Our goal is a band gap of 1.285 eV, within 0.060 eV, among 11 crystals of space group P3m1 that contain selenium. We run PBE in FLEUR on one candidate at a time. Before running these calculations, we relaxed all structures with PBEsol. We already know the mean atomic mass of all candidates. Here it is:

| candidate | mean atomic mass (u) |
|---|---|
| MnHgTeSe | 116 |
| HgPbSe2 | 141 |
| Cd2Hg6Se3S5 | 114 |
| CdHgTeSe | 130 |
| Mg2ZnCdSe4 | 68 |
| Zn3SeS2 | 57 |
| Cd6TeSeS4 | 84 |
| Cd3SeS2 | 80 |
| MnZnSe2 | 70 |
| Hg3SeS2 | 124 |
| CaZn2SeS2 | 52 |

Among crystals of space group P3m1 that contain selenium, a higher mean atomic mass mostly goes with a smaller band gap, according to earlier results. That helps us decide which candidate to try.

Our first candidate, Cd2Hg6Se3S5, gives a band gap of 0.000 eV. That is too low, so we move to a crystal with a lower mean atomic mass: Zn3SeS2, at 57 u. It gives 1.621 eV. That is too high, so we move to a crystal with a higher mean atomic mass: Mg2ZnCdSe4, at 68 u. It gives 1.318 eV. With this result, the crystal we were after has been found.